The question addressed here is which biaxial strain in the (0001) plane yields a mean nearest-neighbour distance of 2.5580 Å for TaNbP2 (P-6m2), within 0.0009 Å. It is answered by PET-OMat-S calculations in UPET. The settings accessible to the calculations are restricted to 0, +0.75, +1.5 and +2.25 %.

At 0 %, a value of 2.5466 Å is obtained. It is known that stretching a crystal usually moves its atoms apart. With the value so far too low, +1.5 % was therefore calculated next, giving 2.5583 Å.

This result meets the target within the tolerance. The search was accordingly concluded, two runs having been made in all. The setting that would give exactly 2.5580 Å is estimated by interpolation to be about +1.462 %.